### Finding a crystal with a chosen volume per atom among crystals that contain oxygen

I look for a volume per atom of 18.47 Å³, within 0.40 Å³, among 16 crystals that contain oxygen. Each candidate is calculated separately with LDA in the unnamed plane-wave code.

Each candidate with its known mean atomic mass:

```
candidate    structure  mean atomic mass (u)
La2O3            P-62m                 65.16
CrBrO             Pmmn                 49.30
Sr2IrO4       I4_1/acd                 61.64
ZnO           P6_3/mmc                 40.69
SnO2              Pbcn                 50.24
PbO2             I-42d                 79.73
Zn3Sb4O6F6       I-43m                 47.01
Mg3Si4H2O12        P-1                 18.06
CuO               C2/c                 39.77
PbO             P4/nmm                111.60
CoO          rock salt                 37.47
Al2SiO5           Pnnm                 20.26
Ga2O3             Cmcm                 37.49
KCdCO3F          P-6m2                 32.93
SiO2              Imma                 20.03
CO2               Ima2                 14.67
```

Earlier results for crystals that contain oxygen show that those with a higher mean atomic mass mostly have a larger volume per atom. I use this to choose candidates.

SnO2 comes first. It gives 11.62 Å³. Too low a result was obtained, and the next candidate, PbO2, was picked for its higher mean atomic mass of 79.73 u. Its result is 18.83 Å³. This is the crystal I was looking for.